**Selecting from elemental crystals by shear modulus**

We have 8 elemental crystals and want one with a shear modulus of 24 GPa, within 4 GPa. The shear modulus is calculated for one candidate at a time, with MS2 using VASP 6.6.1. The table below lists the volume per atom of each candidate, taken from earlier calculations.

| candidate | structure | volume per atom (Å³) |
|---|---|---|
| Au | fcc | 16.9 |
| V | bcc | 13.1 |
| Cu | fcc | 11.1 |
| Nb | bcc | 18.1 |
| W | bcc | 15.7 |
| Mo | bcc | 15.6 |
| Te | P3_121 | 32.7 |
| Pd | fcc | 14.6 |

Since earlier results for elemental crystals show that a larger volume per atom mostly goes with a lower shear modulus, we can use the volume per atom to guide the choice. For the first candidate, Mo, the shear modulus is 133 GPa. This is too high, so a crystal with a larger volume per atom comes next: Te, with 32.7 Å³. It gives 19 GPa. Below the target: a smaller volume per atom is needed, and Nb, at 18.1 Å³, gives 23 GPa. With 23 GPa, Nb reaches the target of 24 GPa, after three runs in all.